## Screening of crystals that contain magnesium for a given volume per atom

This section searches 8 crystals that contain magnesium for a volume per atom of 27.8 Å³ ± 0.7 Å³. Calculations use PBE in GPAW, one candidate at a time.

Each candidate is listed with its known mean atomic mass.

\begin{tabular}{lrr}
\hline
candidate & structure & mean atomic mass (u) \\
\hline
SrMgF4 & Cmc2\_1 & 31.32 \\
MgB2 & P6/mmm & 15.31 \\
MgZn & C2/m & 44.84 \\
MgCd2Se3 & I-4m2 & 81.01 \\
Li2Mg3As2Te & P4/mmm & 45.53 \\
YMg & CsCl type & 56.61 \\
CaMgNF & I-4m2 & 24.35 \\
SrMgB8 & Pmn2\_1 & 19.84 \\
\hline
\end{tabular}

In earlier results for crystals that contain magnesium, mean atomic mass and volume per atom mostly rise together: a higher mean atomic mass means a larger volume per atom. This informs which candidate is tried.

1. For SrMgB8, the first candidate, the calculation gives 9.9 Å³.
2. The value is too low. MgCd2Se3, whose mean atomic mass is higher at 81.01 u, is calculated next and gives 28.7 Å³.
3. Since the value is above the target, YMg is chosen for its lower mean atomic mass (56.61 u). Result: 27.4 Å³.

The crystal sought has been found, after three runs.